Finding the pressure that gives NaHf2BiO6 (P4/mmm) a chosen minimum direct gap

Our task is to find the pressure for which the minimum direct gap of NaHf2BiO6 (P4/mmm) comes to 3.269 eV, allowing a deviation of 0.010 eV. The calculations are done with r2SCAN in VASP 6.6.1. Runs were not possible at arbitrary settings. We could use 0, 5, 10 and 20 GPa and no others.

Our first calculation is at 0 GPa. The result is 3.139 eV. With the starting setting at one extreme and its result too low, the remaining options all lay in one direction. Following that direction, 10 GPa was run next and gave 3.264 eV. This result meets the target within the tolerance, so we stopped the search at this point.